On the choice of share of Zn replaced by Cd for a specified formation energy in MgZn5O6 (Cm)

For MgZn5O6 (Cm), the share of Zn replaced by Cd is sought at which the formation energy equals -1.67 eV/atom within a tolerance of 0.02 eV/atom. The calculations use SevenNet-0 in SevenNet 0.13.0. At settings other than 0, 40, 60, 80 and 100 %, no runs could be done.

The calculation at 100 % serves as a starting point and gives -1.29 eV/atom. The value from the first run is too high, and that run used the extreme setting. Accordingly, the search continues on the one remaining side with 60 %, which gives -1.43 eV/atom. The direction was correct, the step too small. Continuing to 40 % gives -1.51 eV/atom. Drawing a straight line through the two most recent results gives an estimate of about 0 %. At the nearest available setting, 0 %, the value is -1.67 eV/atom. With this value the tolerance is met, and the search is complete.